The aim is to find, among 13 crystals that contain germanium, a crystal whose elastic constant C11 is 47.6 GPa to within 10.0 GPa. Candidates were calculated one after another using PBE in CP2K 2026.2.

Earlier calculations provide the formation energy for every candidate, as given in the following table.

| candidate | structure | formation energy (eV/atom) |
|---|---|---|
| SiGeS4 | I-4 | -0.483 |
| CdGeAs2 | I-42d | -0.105 |
| HfGeO4 | I-4m2 | -2.466 |
| Si5Ge | P3m1 | 0.012 |
| Ge2SeS | R-3m | -0.243 |
| Ge3Sn2Pb3 | P3m1 | 0.227 |
| Si2Ge3Sn | I-4m2 | 0.077 |
| SiGe | P3m1 | 0.028 |
| SiGeO4 | I-4m2 | -1.931 |
| Si3Ge3Sn4 | R3m | 0.150 |
| ZrGe | rock salt | -0.760 |
| ZrGeO4 | P-4m2 | -2.237 |
| LuCo2SiGe | I4mm | -0.641 |

For crystals that contain germanium, earlier results indicate that the elastic constant C11 is mostly lower where the formation energy is higher. The choice of candidates follows this tendency.

1. The first candidate is SiGeO4, whose elastic constant C11 comes out as 338.0 GPa.
2. To lower the result, a candidate with a higher formation energy is needed. Ge3Sn2Pb3, at 0.227 eV/atom, gives 53.8 GPa.

This is the crystal that was looked for, and the search concludes after two runs.